Which of 12 crystals that contain chlorine has a density of 7.9 g/cm³, within 0.1 g/cm³? To find out, we calculate the density for one candidate after another with r2SCAN+D3(BJ) in GPAW.

The following table lists the mean atomic mass of all candidates, which is already available.

```
candidate            mean atomic mass (u)
LiCl (rock salt)                    21.20
ScTaP2Cl2 (P-6m2)                   59.79
AuCl (P4_2/ncm)                    116.21
HfCl4 (P2/c)                        64.06
Ca2BrCl3 (P3m1)                     44.40
K2CdCl2F2 (P4/mmm)                  42.79
CsRbLiInCl6 (F-43m)                 55.28
Be2Br3Cl (Cm)                       48.86
Zn2PCl (P-6m2)                      49.30
HgCl2 (Cmc2_1)                      90.50
RbCl (rock salt)                    60.46
CdCl2 (P4_2/nmc)                    61.10
```

Earlier results for crystals that contain chlorine show that those with a higher mean atomic mass mostly have a higher density, and this guides which candidate to try next.

The search begins with Ca2BrCl3, at 2.6 g/cm³. Below target. The next choice is AuCl, with a higher mean atomic mass of 116.21 u. Its result is 7.9 g/cm³. This crystal therefore fulfils the search, which ends after two runs.